Among 10 crystals of space group P4mm, we look for one with a density of 5.19 g/cm³, within 0.30 g/cm³. Each candidate is calculated in turn, using PBEsol in the unnamed code.

The table below gives the known mean atomic mass of each candidate.

| candidate | mean atomic mass (u) |
|---|---|
| TiWSi2Ge2 | 72 |
| TaAlNiCu | 83 |
| Co3Cu3Sb2 | 76 |
| AlGaCu2Rh2Ru2 | 79 |
| NbAlRhRu | 81 |
| Ta2CrWN2 | 104 |
| Zr2Nb2CN | 66 |
| TiAlRhIr | 92 |
| Fe2Co3Au3 | 110 |
| Ti3SiCN3 | 28 |

Among crystals of space group P4mm, a higher mean atomic mass has mostly gone together with a higher density in earlier results, and we use this to choose.

For the first candidate, TiWSi2Ge2, the calculation gives 8.34 g/cm³. The result lies above the target. We therefore move to Zr2Nb2CN, with a lower mean atomic mass of 66 u, and obtain 7.39 g/cm³. To bring the value down, we pick Ti3SiCN3, whose mean atomic mass of 28 u is lower. This yields 5.13 g/cm³. That matches 5.19 g/cm³ within the tolerance, so this crystal is the one sought, found after three runs.